A band gap of 0.815 eV, within 0.200 eV, is sought among 10 crystals that contain boron, calculating the candidates one by one with PBE in SIESTA 5.4.2.

The following table gives, for each candidate, the mean nearest-neighbour distance obtained in earlier calculations.

| candidate | structure | mean nearest-neighbour distance (Å) |
|---|---|---|
| ScBN2 | P-4m2 | 1.79 |
| YScB2N4 | P2/m | 1.87 |
| BAsO4 | I-4 | 1.53 |
| MoB4 | Immm | 1.87 |
| InBN2 | R3m | 1.72 |
| Ga3BAs4 | P-43m | 2.30 |
| LaNiBN | P4/nmm | 1.90 |
| InB3Sb2P2 | R3m | 2.15 |
| AlBO3 | R-3c | 1.50 |
| InBSb2 | R3m | 2.47 |

For crystals that contain boron, earlier results show that a larger mean nearest-neighbour distance mostly goes with a smaller band gap, and this guides the choice.

First, AlBO3 is calculated, giving 5.806 eV.

Too high. Moving to a larger mean nearest-neighbour distance, the next candidate is Ga3BAs4 (2.30 Å), which gives 0.592 eV.

This result is too low, so a crystal with a smaller mean nearest-neighbour distance is taken next: InB3Sb2P2, with a mean nearest-neighbour distance of 2.15 Å. It gives 0.000 eV.

Against expectation from the mean nearest-neighbour distance, the result for InB3Sb2P2 lies further from the target. Further candidates follow. Since the result is too low, YScB2N4 is taken next, with its smaller mean nearest-neighbour distance of 1.87 Å. It gives 0.000 eV.

The result is too low, which points to a smaller mean nearest-neighbour distance. The next candidate is therefore ScBN2, with a mean nearest-neighbour distance of 1.79 Å, and it gives 0.688 eV.

After five runs, ScBN2 gives 0.688 eV and so meets the target.